**The lattice parameter c of MgAl2C2 (P-3m1) as a function of share of C replaced by P, with a search for a target value**

At which share of C replaced by P does the lattice parameter c of MgAl2C2 (P-3m1) reach 5.7659 Å, within 0.0200 Å? I answer this with PBEsol calculations in VASP 6.6.1. Only the settings 0, 8.33, 16.67 and 25 % can be calculated here.

My first run is at 25 % and yields 6.2664 Å. At the extreme setting used first, the computed value is too high. The remaining settings lie on a single side, and 8.33 % is taken next. It gives 5.8771 Å. Drawing a straight line through the last two results, I expect the target at about 3.6 %. At 0 %, the nearest setting, I get 5.7702 Å. This is within the tolerance, so I stopped after three runs.